At which thickness of a film with (100) faces does the surface energy of LaAgSO (P4/nmm) reach 0.795 J/m², within 0.010 J/m²? We answer this with MACE-MPA-0 calculations in MACE 0.3.16. Our choice is restricted to 4.1, 8.2, 12.3 and 16.4 Å, because these are the only settings at which a run can be done.

We start at 12.3 Å and obtain 0.817 J/m².
The value is above the target, but one run does not show the direction. So we try 8.2 Å, which gives 0.791 J/m².
Since this lies within the tolerance, we stop here.